The aim here is to find which of 12 single layers has an in-plane Young's modulus of 132.0 N/m within 5.0 N/m, calculating the in-plane Young's modulus with PBE in Quantum ESPRESSO for one candidate at a time. Earlier calculations give the mean nearest-neighbour distance of every candidate, and these values are collected in the following table.

| candidate | mean nearest-neighbour distance (Å) |
|---|---|
| WSe2 | 2.548 |
| SnPbBr4 | 3.041 |
| PbBr2 | 3.078 |
| ZnCl2 | 2.488 |
| Zr2BrN2Cl | 2.379 |
| WSeS | 2.466 |
| PbCl2 | 2.942 |
| BP | 1.855 |
| PbF2 | 2.504 |
| PbI2 | 3.274 |
| MnCl2 | 2.550 |
| SnO2 | 2.121 |

The choice of candidates was guided by a trend seen earlier for single layers: where the mean nearest-neighbour distance is larger, the in-plane Young's modulus is mostly lower.

1. The search begins with PbI2, which gives an in-plane Young's modulus of 13.2 N/m.
2. Since the result lies below the target, the next candidate has a smaller mean nearest-neighbour distance. It is Zr2BrN2Cl, at 2.379 Å, and it gives 121.7 N/m.
3. To raise the value, the search moves to a smaller mean nearest-neighbour distance and takes SnO2 (2.121 Å), which gives 117.3 N/m.
4. Against the expected trend, the result for SnO2 lies further from the target, a sign that more than the mean nearest-neighbour distance matters. The search proceeds. Being too low, the result leads to BP, a candidate with a smaller mean nearest-neighbour distance of 1.855 Å. Its calculation gives 135.2 N/m.

That matches 132.0 N/m within the tolerance, so this crystal is the one being looked for.